### Films with (010) faces with a target minimum direct gap: a computational search

We search 13 films with (010) faces for a minimum direct gap of 2.2 eV, allowing a tolerance of 0.1 eV. Each candidate is treated individually with Quantum ESPRESSO at the PBE level. The mean nearest-neighbour distance of each candidate, known from earlier calculations, is listed below.

```
candidate      crystal structure    film  mean nearest-neighbour distance (Å)
Ba2PdO3(010)                Immm   4.1 Å                               2.2016
Al3As2P(010)                Imm2   6.0 Å                               2.4158
LiPbIO(010)                 C2/m   8.1 Å                               2.1450
TaVO5(010)                P2_1/m   5.6 Å                               1.7751
Ta2O5(010)                  Pmmn  19.7 Å                               1.9327
GaInAsP(010)                  Cm  10.3 Å                               2.4499
Cd4Se3S(010)                  Cm   4.3 Å                               2.5463
GePbO4(010)                 Cmmm   6.9 Å                               1.9897
Pb3TeSe2(010)               C2/m  13.4 Å                               2.9463
YNbO4(010)                  Imm2   9.9 Å                               1.9479
BiSb(010)                 P2_1/m  11.2 Å                               2.9142
VInO4(010)                  P2/c  17.2 Å                               1.8308
HfTiO4(010)               P2_1/c   9.5 Å                               1.8989
```

The choice of the next candidate is informed by earlier results for films with (010) faces, in which the minimum direct gap tends to be smaller where the mean nearest-neighbour distance is larger.

The initial candidate, VInO4(010), returns a minimum direct gap of 1.6 eV. With the result too low, TaVO5(010) is selected for its smaller mean nearest-neighbour distance (1.7751 Å). Its calculated value is 2.2 eV. This crystal is therefore the one sought, and the search ends after two runs.